**Selecting among crystals of space group Pmn2_1 by formation energy**

This memo describes a search among 12 crystals of space group Pmn2_1 for a crystal whose formation energy is −2.9868 eV/atom, within 0.1000 eV/atom. Each candidate is calculated in turn with r2SCAN in VASP. For each candidate, the mean nearest-neighbour distance has been calculated before. These values are collected in the table below.

```
candidate   mean nearest-neighbour distance (Å)
CuAg2Sn                                   2.827
InHO2                                     1.432
LaLu2AlO6                                 1.986
In6FeOs                                   2.626
IrGeP                                     2.360
LaY2AlO6                                  1.985
Ti2Pt2SiGe                                2.494
NiPdSiGe                                  2.368
NiPdGe2                                   2.413
Cu2HgSiTe4                                2.586
Bi2Se2ICl                                 2.848
MnCu2GeS4                                 2.274
```

Since earlier results for crystals of space group Pmn2_1 mostly pair a larger mean nearest-neighbour distance with a higher formation energy, the mean nearest-neighbour distance of each candidate serves as a guide to its formation energy.

First, Cu2HgSiTe4 is calculated, giving −0.1485 eV/atom. That is too high. A candidate with a smaller mean nearest-neighbour distance is needed, so LaY2AlO6 (1.985 Å) comes next and gives −3.5206 eV/atom. From the last two results, a straight line reaches the target at a mean nearest-neighbour distance of roughly 2.080 Å. The remaining candidate closest to this is LaLu2AlO6, at 1.986 Å, and it gives −3.5013 eV/atom. The result is below the target. We therefore move to a crystal with a larger mean nearest-neighbour distance, namely IrGeP (2.360 Å), which gives −0.5420 eV/atom. Since the value is too high, the next choice is MnCu2GeS4, with a smaller mean nearest-neighbour distance of 2.274 Å. The result is −0.6100 eV/atom. The search stops here. Based on the results collected and the rule used for the search, the crystal we are looking for should have a mean nearest-neighbour distance between 1.986 Å and 2.274 Å, but no candidate that has not yet been tried lies in that interval. The nearest value found was −3.5013 eV/atom, for LaLu2AlO6.